### Which of the crystals that contain silicon has the required density

The problem is to find which of 11 crystals that contain silicon has a density of 6.820 g/cm³, within 0.200 g/cm³. The density is calculated with MACE-MPA-0+D3(BJ) in MACE, for one candidate at a time.

For all candidates, the mean atomic mass is known in advance. The values are as follows.

\begin{tabular}{lrr}
\hline
candidate & structure & mean atomic mass (u) \\
\hline
Si3GeN4O2 & P1 & 24.49 \\
SiGeO4 & Cmmm & 27.45 \\
Si7SnC8 & Cm & 25.71 \\
Zr2HfSiO8 & P-4m2 & 43.08 \\
ZrSiGePbO8 & I-4 & 43.93 \\
SiGeSn2O8 & Imm2 & 38.84 \\
Mg2SiH2O5 & Imm2 & 15.87 \\
ZrSiTe & P4/nmm & 82.30 \\
Zr2SiPbO8 & I-4m2 & 45.48 \\
Si3SnO8 & P3m1 & 27.58 \\
Ti3Pt3Si2Ge & P-6 & 95.29 \\
\hline
\end{tabular}

For crystals that contain silicon, earlier results indicate that the density is mostly higher where the mean atomic mass is higher. The choice of candidate is guided accordingly.

1. For Si3GeN4O2, the first candidate, the density is found to be 3.292 g/cm³.
2. Too low a value calls for a higher mean atomic mass. The next candidate is Zr2SiPbO8, at 45.48 u, and it yields 5.926 g/cm³.
3. This is too low, so a crystal with a higher mean atomic mass is taken next: ZrSiTe, with a mean atomic mass of 82.30 u. It gives 6.711 g/cm³.

The value is within the tolerance of the target, and this crystal is the one sought.